Search for the pressure that sets the mean nearest-neighbour distance of AlGa3Sb4 (P3m1)

Using PBE in VASP, runs at several settings of the pressure are made until the mean nearest-neighbour distance of AlGa3Sb4 (P3m1) lies within 0.005 Å of 2.657 Å. The available settings are limited to 0, 2, 4 and 6 GPa.

A first calculation at 4 GPa gives 2.625 Å.

The value so far is too low. Since pressure usually brings the atoms closer together, the next setting is 2 GPa, which gives 2.654 Å. This run is within the tolerance, and the search concludes after two runs.